# Selecting among films that contain tin by surface energy

We look among 11 films that contain tin for one with a surface energy of 0.67 J/m², to within 0.03 J/m². Each candidate is calculated separately with PET-OMat-S in UPET 0.3.1.

Previous calculations provide the mean nearest-neighbour distance for every candidate:

| candidate | crystal structure | film | mean nearest-neighbour distance (Å) |
|---|---|---|---|
| SrMoSnO6(11-20) | P312 | 8.0 Å | 1.9501 |
| Si2Ge2SnC(11-20) | P3m1 | 5.7 Å | 2.1932 |
| MnNi2Sn(110) | Heusler | 6.3 Å | 2.5414 |
| ZnNiSn2(10-10) | P-3m1 | 3.7 Å | 2.5639 |
| PbSnS2(110) | P4/mmm | 8.7 Å | 2.8585 |
| SnPb3Te2Se2(100) | C2/m | 21.6 Å | 3.0434 |
| AgSn2(111) | fluorite | 11.8 Å | 2.9050 |
| Si3Ge4SnPbC(010) | Cm | 7.8 Å | 2.2786 |
| GeSn2Te2Se(11-20) | P3m1 | 8.7 Å | 2.8148 |
| CuAg2Sn(100) | Pmmn | 7.1 Å | 2.8321 |
| TiSnS4(110) | Imma | 10.2 Å | 2.3926 |

Earlier results for films that contain tin show that those with a larger mean nearest-neighbour distance mostly have a lower surface energy. We use this to guide the choice of the next candidate.

We start with MnNi2Sn(110). It gives 1.29 J/m². Too high. We move to a crystal with a larger mean nearest-neighbour distance, namely SnPb3Te2Se2(100) (3.0434 Å), which gives 0.26 J/m². According to a straight line through the two most recent results, the target corresponds to a mean nearest-neighbour distance of about 2.8436 Å. The candidate closest to this value is CuAg2Sn(100), with 2.8321 Å, and it produces 0.66 J/m². This crystal meets the target of 0.67 J/m² within the tolerance, so it is the one we were looking for, found after three runs.